**Finding the share of Mg replaced by Cd at which MgCl2 (CdI2 type) reaches a target lattice parameter a**

Using SevenNet 0.13.0 with SevenNet-0+D3(BJ), we search for the share of Mg replaced by Cd that gives MgCl2 (CdI2 type) a lattice parameter a of 3.8413 Å, accepting any result within 0.0100 Å of this value. Only the settings 0, 33.3, 66.7 and 100 % are admissible in the runs, which means that the search proceeds over these values alone.

We begin at 66.7 %, where the calculation yields 3.7690 Å. The first value is below the target, and to learn which direction to take, we perform a second run at 33.3 %, where the result is 3.6915 Å.

From a straight line through the last two points, the target should lie at about 98 %. The closest setting that can be used is 100 %, which yields 3.8432 Å. This lies within the tolerance around the target of 3.8413 Å, so the search ends here after three runs.

The complete sequence of runs, from the first to the last, is given in the following table.

\begin{tabular}{lr}
\hline
share replaced (\%) & a (Å) \\
\hline
66.7 & 3.7690 \\
33.3 & 3.6915 \\
100 & 3.8432 \\
\hline
\end{tabular}